The search covers 13 crystals of space group R-3m for a maximum zone-centre phonon frequency without LO shift of 624.28 cm⁻¹, within 20.00 cm⁻¹. Each candidate is run separately with MACE-MPA-0 in MACE. From earlier calculations, the candidates have the following mean nearest-neighbour distances:

```json
[
  {"candidate": "Cd7Se5S2", "mean nearest-neighbour distance (Å)": 2.827},
  {"candidate": "NbCrN2", "mean nearest-neighbour distance (Å)": 2.096},
  {"candidate": "Al2Fe3Mo3", "mean nearest-neighbour distance (Å)": 2.524},
  {"candidate": "Pd2Pt3", "mean nearest-neighbour distance (Å)": 2.791},
  {"candidate": "GeB4", "mean nearest-neighbour distance (Å)": 1.859},
  {"candidate": "Pb7Se5S2", "mean nearest-neighbour distance (Å)": 3.072},
  {"candidate": "ZrNbO4", "mean nearest-neighbour distance (Å)": 2.189},
  {"candidate": "Co2RhIr", "mean nearest-neighbour distance (Å)": 2.616},
  {"candidate": "IrRuSi4", "mean nearest-neighbour distance (Å)": 2.455},
  {"candidate": "Hf5C4N", "mean nearest-neighbour distance (Å)": 2.287},
  {"candidate": "ZnSiN2", "mean nearest-neighbour distance (Å)": 2.009},
  {"candidate": "Ti3NO3", "mean nearest-neighbour distance (Å)": 1.949},
  {"candidate": "LuCuO2", "mean nearest-neighbour distance (Å)": 1.937}
]
```

Since a larger mean nearest-neighbour distance has mostly meant a lower maximum zone-centre phonon frequency without LO shift for crystals of space group R-3m in earlier results, the next candidate is picked by its mean nearest-neighbour distance.

First up is Ti3NO3, at 584.07 cm⁻¹. Since the result falls short of the target, the next candidate is chosen with a smaller mean nearest-neighbour distance. This is GeB4, with a mean nearest-neighbour distance of 1.859 Å, and its calculation yields 775.87 cm⁻¹. The linear estimate from the last two results is a mean nearest-neighbour distance of about 1.930 Å. The closest remaining candidate is LuCuO2, at 1.937 Å: 624.47 cm⁻¹. The result meets the target of 624.28 cm⁻¹, which ends the search with this crystal.